Screening crystals that contain antimony for a target elastic constant C11

This search covers 11 crystals that contain antimony. It seeks an elastic constant C11 of 51.11 GPa (tolerance 3.00 GPa) and calculates it with PET-OMAD-S in UPET for one candidate at a time. The mean nearest-neighbour distance of each candidate, known from earlier calculations:

| candidate | structure | mean nearest-neighbour distance (Å) |
|---|---|---|
| Ba2SbCl | R-3m | 3.3739 |
| InAu2Sb3 | P3m1 | 2.6715 |
| TaFeSb | half-Heusler | 2.5502 |
| Al4Sb3As | P-43m | 2.5630 |
| In3CuSb2Te2 | P-4m2 | 2.7196 |
| InCuAu2Sb | P3m1 | 2.7045 |
| Sn2SbCl | P-6m2 | 3.0695 |
| Ga5Sb4As | R3m | 2.5842 |
| Ga3In2Sb5 | R3m | 2.6911 |
| TlSbTe2 | R-3m | 3.1310 |
| Ga5SbAs4 | I-4m2 | 2.4790 |

The choice is guided by earlier results for crystals that contain antimony: where the mean nearest-neighbour distance is larger, the elastic constant C11 is mostly lower.

1. Al4Sb3As is run first and yields 82.45 GPa.
2. Too high, so next is Ga3In2Sb5, with its larger mean nearest-neighbour distance (2.6911 Å). It comes out at 77.82 GPa.
3. Too high. Next comes In3CuSb2Te2, with a larger mean nearest-neighbour distance of 2.7196 Å, giving 75.50 GPa.
4. That is too high, so a crystal with a larger mean nearest-neighbour distance is next: Sn2SbCl, at 3.0695 Å. It gives 49.66 GPa.

This is the crystal that was sought, and the search ends.